We look for a crystal among 10 films with (11-20) faces that contain nitrogen whose electron affinity is 4.09 eV, to within 0.05 eV. Each candidate is calculated in turn with WC, using GPAW 26.7.0. These calculations start from structures that had previously been relaxed with PBE.

The table below gives the band gap of the candidates, as obtained in earlier calculations.

```
candidate       crystal structure   film  band gap (eV)
LiYNCl(11-20)                 R3m  7.0 Å           2.00
AlBPN(11-20)                 P3m1  9.5 Å           1.58
GaAlN2(11-20)                 R3m  4.7 Å           1.32
GaInAsN(11-20)                R3m  7.6 Å           0.51
CdSiN2(11-20)                 R3m  9.5 Å           0.33
In2PN(11-20)                 P3m1  7.8 Å           0.68
Ga3AlN4(11-20)               P3m1  8.0 Å           1.81
AlGaPN(11-20)                 R3m  5.3 Å           0.62
Ga2AsN(11-20)                P3m1  7.3 Å           0.57
B2PN(11-20)                   R3m  8.7 Å           0.21
```

For films with (11-20) faces that contain nitrogen, previous results indicate that the electron affinity is mostly smaller where the band gap is larger. This trend is used to choose candidates.

The search begins with Ga3AlN4(11-20). Its calculated electron affinity is 3.99 eV. The result lies below the target. We therefore move to a smaller band gap and calculate AlBPN(11-20) (1.58 eV), which yields 3.50 eV. Against expectation, the result for AlBPN(11-20) is further off. The band gap is only a rough guide, and the search proceeds. Since the value is too low, the next candidate is GaAlN2(11-20), with a smaller band gap of 1.32 eV. Its result is 4.07 eV. This crystal is the one sought, and the search ends with three runs in total.